Which of 11 crystals that contain zinc attains a maximum atomic spin moment of 2.78 μB, within a tolerance of 0.09 μB? Candidates are calculated in turn, at the PBEsol level in the unnamed code. The mean nearest-neighbour distance of every candidate is already known from previous calculations. The values are as follows.

| candidate | structure | mean nearest-neighbour distance (Å) |
|---|---|---|
| Mn2ZnCoGe2 | P-6m2 | 2.43 |
| Zn2Cu5O7 | C2/m | 2.07 |
| Mn2ZnHgSb4 | P-3m1 | 2.67 |
| Zn3CuO4 | Cm | 1.95 |
| ZnCuO2 | P-4m2 | 1.95 |
| Mn2ZnO6 | P-31m | 1.86 |
| Zn3CoO4 | Pm | 1.96 |
| Mg2MnZnO4 | P4mm | 2.11 |
| ZnNiO2 | P-4m2 | 1.93 |
| MnZnGe | P4/nmm | 2.49 |
| ZnFeTe2 | P-4m2 | 2.56 |

Which candidate to try is decided with reference to crystals that contain zinc, for which earlier work shows that a larger mean nearest-neighbour distance is mostly accompanied by a larger maximum atomic spin moment.

Starting with Zn3CuO4, one obtains a maximum atomic spin moment of 0.53 μB. The value lies below the target, and ZnFeTe2, whose mean nearest-neighbour distance of 2.56 Å is larger, is tried next. The result is 2.81 μB. As the value lies within the tolerance of the target, this crystal is the one sought, found after two runs.